# GaSb (zinc blende): finding the share of Sb replaced by As that gives a chosen lattice parameter a

The aim here is to find the share of Sb replaced by As that gives GaSb (zinc blende) a lattice parameter a of 5.98 Å, within 0.02 Å. I ran the calculations with PET-OMat-S in UPET. Runs can be done at 0, 25, 50, 75 and 100 % and at no other setting.

The first run, at 0 %, gave 6.22 Å. The first run, made at the limit of the available settings, produced a value that was too high. All remaining candidates therefore lay on one side of it, and of these I took 25 %, which gave 6.10 Å. A straight line through the last two runs reaches the target at about 50 %. The nearest setting available is 50 %, and it gave 5.99 Å. Since this lies within the tolerance, no further runs were needed. The search took three runs in total.